You wanted to know at which biaxial strain in the (100) plane CoNiCuPt (Pmmm) has an in-plane stress of -3.309 GPa, to within 0.500 GPa. I ran LDA in the unnamed plane-wave code at several settings to find out. Only -1.5, -0.75, +0.75 and +1.5 % are available as settings for these runs.

At -0.75 %, the first result was -1.980 GPa. With the current value too high, and given that more stretching needs more tensile stress, the sensible next step was -1.5 %. It produced -4.270 GPa. Neither of the adjacent settings -1.5 % and -0.75 % gets within the tolerance, although -3.309 GPa lies between what they give. The best of them is -1.5 %, with -4.270 GPa. By linear interpolation the target would be reached at about -1.19 %, which is not one of the available settings.